We search 13 crystals of space group Cc for one with a minimum optical phonon frequency of 43.42 cm⁻¹, give or take 2.00 cm⁻¹, running r2SCAN in the unnamed code for one candidate at a time. For guidance we list the known mean atomic mass of each candidate:

```
candidate  mean atomic mass (u)
Ga2S3                     47.13
Al2TeSeS                  58.52
Al2S3                     30.03
GaCuSiO4                  32.19
Ca2MgTe3                  81.21
Ca2MgS3                   33.44
ZnCd2Se3                  87.85
Sb2TeSeS                  96.43
Ga2TeSeS                  75.62
BeCd2Se3                  78.46
Ge2SiN4                   32.77
Ca2MgSe3                  56.90
MgCd2Se3                  81.01
```

Earlier results for crystals of space group Cc show that those with a higher mean atomic mass mostly have a lower minimum optical phonon frequency. This guides the choice of candidates.

We begin the search at Sb2TeSeS, which yields 28.81 cm⁻¹. The result lies below the target. Next is ZnCd2Se3, whose mean atomic mass is lower (87.85 u), and it yields 38.11 cm⁻¹. The linear estimate from the last two results points to a mean atomic mass near 82.95 u. The closest remaining candidate is Ca2MgTe3, at 81.21 u. Result: 28.37 cm⁻¹. This does not fit the rule of thumb: Ca2MgTe3 lands further from the target. Other things besides the mean atomic mass matter, so we keep searching. We need a higher value and turn to Ga2TeSeS, with a lower mean atomic mass of 75.62 u. It returns 49.26 cm⁻¹. A straight line through the last two results puts the target at a mean atomic mass of about 77.18 u. Of the candidates left, BeCd2Se3 comes nearest (78.46 u) and gives 43.09 cm⁻¹. This crystal fits 43.42 cm⁻¹, so the search closes after five runs.